In this exercise I search 13 bismuth-doped crystals for a change in volume per atom of 1.4 %, within 0.1 %, calculating one candidate at a time with PET-OMAD-S in UPET 0.3.1. The table below lists the distance to the site's neighbours of each candidate, taken from earlier calculations.

| candidate | crystal structure | defect | mean distance to neighbours (Å) |
|---|---|---|---|
| Hf4CoIr3Sb4 | P-43m | Bi-doped, cell of 24 atoms | 2.9707 |
| AlGa2As2N | Imm2 | Bi-doped, cell of 30 atoms | 2.5998 |
| Zr4HfN4 | I4/m | Bi-doped, cell of 36 atoms | 2.4453 |
| Si7Ge | Pm | Bi-doped, cell of 32 atoms | 2.6384 |
| SiGe4C5 | Cm | Bi-doped, cell of 30 atoms | 2.2718 |
| CdTe | P3_121 | Bi-doped, cell of 24 atoms | 2.8296 |
| Ge4Sn2Te3Se3 | Cm | Bi-doped, cell of 36 atoms | 3.0414 |
| Ag | P6_3/mmc | Bi-doped, cell of 48 atoms | 2.9558 |
| Ge4Te2SeS | Pm | Bi-doped, cell of 32 atoms | 2.9428 |
| ZnSnTeSe | R3m | Bi-doped, cell of 28 atoms | 3.0091 |
| Cu3Sn | P6_3/mmc | Bi-doped, cell of 24 atoms | 2.8227 |
| Rh3Sn2S2 | R-3m | Bi-doped, cell of 28 atoms | 2.6536 |
| CdF2 | fluorite | Bi-doped, cell of 24 atoms | 2.3451 |

To pick candidates, I rely on what earlier results show for bismuth-doped crystals: those with a larger distance to the site's neighbours mostly have a smaller change in volume per atom.

I begin the search with Bi-doped Hf4CoIr3Sb4 and obtain 0.7 %. I need a higher value, so I go to a crystal with a smaller distance to the site's neighbours. For Bi-doped Cu3Sn, with 2.8227 Å, I get 2.1 %. I draw a straight line through the last two points and read off a distance to the site's neighbours of about 2.8967 Å. Among those left, Bi-doped Ge4Te2SeS (2.9428 Å) is nearest, and I get 1.4 %. So this crystal is the one I wanted, and I stop here.